## The pressure at which PbS (Cmcm) reaches a given volume per atom

This part of the data set asks at which pressure the volume per atom of PbS (Cmcm) reaches 23.797 Å³, within 0.200 Å³. The answer comes from calculations with r2SCAN+rVV10 in VASP 6.6.1. The settings covered by the runs are 0, 2, 4, 6 and 8 GPa. No other settings can be checked with this data.

A first run is made at 2 GPa. It gives 24.750 Å³. So far the value is too high. It is known that pressure lowers the volume per atom. This points to 4 GPa as the next setting, and the run there gives 23.914 Å³. This is within the tolerance, and the search ends after two runs.